Choosing the pressure that gives ZnS (wurtzite) a target Debye temperature

The aim is to find the pressure at which the Debye temperature of ZnS (wurtzite) reaches 313 K within 2 K. Each run uses PBEsol in Quantum ESPRESSO 7.5. Only the settings 0, 4, 8 and 16 GPa are available for calculation.

At 0 GPa, the first run yields 353 K. A value that is too high at the end of the range leaves only one direction open. This was the case for the first run. The next run used 8 GPa. The calculation gave 339 K. The last step went the right way but not far enough. The next run, further on at 16 GPa, gives 313 K. The target is met within the tolerance. The search ends with this run.